Strain along [001] under uniaxial stress as a control on the volume per atom of SiGeSn2 (Pmm2)

Calculations with PBE in VASP are used to determine the strain along [001] under uniaxial stress at which SiGeSn2 (Pmm2) has a volume per atom of 28.88 Å³, to within 0.01 Å³. No settings other than -1, -0.5, 0, +0.5 and +1 % were considered in the runs.

A first calculation at +1 % gives a value of 28.94 Å³. The current value is too high, and the physics offers a clear guide here: stretching a crystal usually gives it more volume. Following this, the search turns to +0.5 %, where the value is 28.88 Å³. With the result now inside the tolerance, the search ends. It required two runs in all.